**Selecting a crystal from crystals that contain strontium by its Debye temperature**

Among 13 crystals that contain strontium, the workflow searches for one with a Debye temperature of 527.15 K within 20.00 K. The Debye temperature is obtained from MACE-MPA-0 calculations in MACE, one candidate at a time. The table below lists the mean nearest-neighbour distance of each candidate, taken from earlier calculations.

```
candidate     structure  mean nearest-neighbour distance (Å)
SrTaRu2Si2         P4mm                                 2.59
Sr3ZrTiRuO9        P3m1                                 2.14
Ba2SrPbO         P4/mmm                                 2.92
Sr2MnAlO5F         Pmmm                                 2.07
Cs2Sr2Br3Cl3      P-4m2                                 3.15
SrCaFe4As4         Cmmm                                 2.48
BaSrTaSnO6       P4/mmm                                 2.20
Sr2ZrOsO6        P4/mmm                                 2.20
Ba2SrZr3O9         Pmm2                                 2.26
SrI2           fluorite                                 3.49
SrHfAl2O6        P4/mmm                                 1.99
SrZrO3             Pnma                                 2.21
BaSrCu2O4           P-1                                 2.07
```

The choice of candidates is guided by earlier results for crystals that contain strontium: there, a larger mean nearest-neighbour distance mostly comes with a lower Debye temperature.

Starting with Cs2Sr2Br3Cl3, the calculated Debye temperature is 162.12 K. The last result falls short of the target, so Sr3ZrTiRuO9 is calculated next, with a smaller mean nearest-neighbour distance of 2.14 Å. It gives 519.99 K. This time the calculation gives 519.99 K for Sr3ZrTiRuO9, which meets the target, so the search stops here.